# A target elastic constant C12 among crystals that contain aluminium

The search covers 10 crystals that contain aluminium and looks for an elastic constant C12 of 31 GPa, allowing 3 GPa. Candidates are calculated singly with PET-OMat-S, using UPET 0.3.1.

Each candidate's volume per atom has been calculated before, and the table below summarizes these results.

| candidate | structure | volume per atom (Å³) |
|---|---|---|
| Al2InSb2As | P3m1 | 29.96 |
| TiNbAl2Co4 | P4/mmm | 12.85 |
| AlIrMo2 | P4/mmm | 15.13 |
| Ti2Al12WMo | P4/mmm | 15.41 |
| Al2Co2Cu | R-3m | 12.66 |
| VAl4HgSe8 | F-43m | 22.98 |
| LaAlBi2O6 | R3 | 14.76 |
| TiMnAl2O6 | R3 | 9.92 |
| AlGaIn2N4 | P3m1 | 13.58 |
| Zr4AlInC2 | P-6m2 | 17.95 |

Earlier results for crystals that contain aluminium indicate that a larger volume per atom mostly goes with a lower elastic constant C12, and the workflow uses this to choose among the candidates.

1. Beginning with TiMnAl2O6, the workflow obtains an elastic constant C12 of 146 GPa.
2. This is too high, so the next candidate should have a larger volume per atom. The choice is Al2InSb2As, whose volume per atom is 29.96 Å³, and it gives 31 GPa.

With this value the crystal meets the requirement, and no further candidates need to be calculated.